### Biaxial strain in the (111) plane required for a target minimum direct gap in LiF (rock salt)

For LiF (rock salt), the biaxial strain in the (111) plane giving a minimum direct gap of 9.32 eV, within 0.01 eV, was sought. The runs used revPBE in FLEUR MaX-R8.1. All crystals were taken in structures that had already been relaxed with PBEsol. Runs were available for -0.5, 0, +0.5 and +1 %, and only for these.

At 0 %, the starting point, the result was 9.42 eV. Since the result was too high and a single run gave no direction, a second run followed at -0.5 %. The result was 9.48 eV. From the last two runs, a linear estimate placed the target near +0.83 %. Since +1 % was the closest available setting, it was used, giving 9.23 eV. A straight line through the last two runs reached the target at about +0.46 %. The nearest available setting was +0.5 %, which gave 9.32 eV. This lay close enough to 9.32 eV, and the search was ended after four runs.